Which of the crystals of space group P4/nmm reaches the wanted density of states near the Fermi level

We searched 9 crystals of space group P4/nmm for one with a density of states near the Fermi level of 0.28 states/eV per atom, to within 0.02 states/eV per atom. Candidates were calculated one after the other with WC in GPAW 26.7.0. The geometries entering these calculations come from a prior relaxation with PBE.

The mean atomic mass of every candidate is known in advance and is listed below.

| candidate | mean atomic mass (u) |
|---|---|
| Fe2Sb | 78 |
| VMnP | 46 |
| NbCrN | 53 |
| InBi | 162 |
| SrAu2As2 | 126 |
| Fe2P | 48 |
| ZrInCuBi | 120 |
| Fe2As | 62 |
| SrNi2As2 | 71 |

Among crystals of space group P4/nmm, a higher mean atomic mass mostly goes with a lower density of states near the Fermi level, according to earlier results. This guides which candidate to try next.

A first calculation for Fe2Sb gives 0.84 states/eV per atom. This is above the target, so we turned to SrAu2As2, whose mean atomic mass of 126 u is higher. Its result is 0.40 states/eV per atom. This is too high, so the next candidate should have a higher mean atomic mass. We chose InBi, with a mean atomic mass of 162 u, which gives 0.29 states/eV per atom. This crystal is the one we were looking for, and the search ends here.